We want a crystal with an ionisation energy of 6.26 eV, within 0.10 eV, from a list of 14 films that contain nitrogen. Method: PBE, program: Quantum ESPRESSO 7.5, one candidate per run. From earlier calculations we already know the band gap for every candidate. Here they are:

```json
[
  {"candidate": "AlB3N4(11-20)", "crystal structure": "P3m1", "film": "4.1 Å", "band gap (eV)": 1.722},
  {"candidate": "Al2InP2N(010)", "crystal structure": "–", "film": "12 Å, N at the surface", "band gap (eV)": 0.527},
  {"candidate": "Ge2SiN4(010)", "crystal structure": "P2_1/m", "film": "4.6 Å", "band gap (eV)": 0.510},
  {"candidate": "AlIn2N3(100)", "crystal structure": "Cmc2_1", "film": "15.4 Å", "band gap (eV)": 0.756},
  {"candidate": "ScAl2Ga3N6(10-10)", "crystal structure": "P31m", "film": "14.6 Å", "band gap (eV)": 2.234},
  {"candidate": "BN(110)", "crystal structure": "zinc blende", "film": "9.0 Å", "band gap (eV)": 2.319},
  {"candidate": "SiGeN2O(010)", "crystal structure": "Cc", "film": "8.5 Å", "band gap (eV)": 2.255},
  {"candidate": "TaNO(001)", "crystal structure": "P2_1/c", "film": "7.7 Å", "band gap (eV)": 1.998},
  {"candidate": "YScN2(010)", "crystal structure": "C2/m", "film": "6.7 Å", "band gap (eV)": 1.005},
  {"candidate": "AlGa2As2N(010)", "crystal structure": "Imm2", "film": "3.8 Å", "band gap (eV)": 0.732},
  {"candidate": "Hf2SN2(11-20)", "crystal structure": "P6_3/mmc", "film": "5.4 Å", "band gap (eV)": 1.438},
  {"candidate": "YScAlN3(11-20)", "crystal structure": "P3m1", "film": "9.6 Å", "band gap (eV)": 1.076},
  {"candidate": "B4PN3(010)", "crystal structure": "Cm", "film": "6.8 Å", "band gap (eV)": 1.211},
  {"candidate": "Ca3BN3(110)", "crystal structure": "P4/mmm", "film": "7.6 Å", "band gap (eV)": 0.873}
]
```

In earlier results for films that contain nitrogen, those with a larger band gap mostly showed a higher ionisation energy. So we lean on the band gap when choosing.

First candidate: B4PN3(010), with an ionisation energy of 5.68 eV.

Too low, so we chose Hf2SN2(11-20), with a larger band gap of 1.438 eV. It gives 6.28 eV.

This one fits 6.26 eV within the tolerance, so the search ends here after two runs.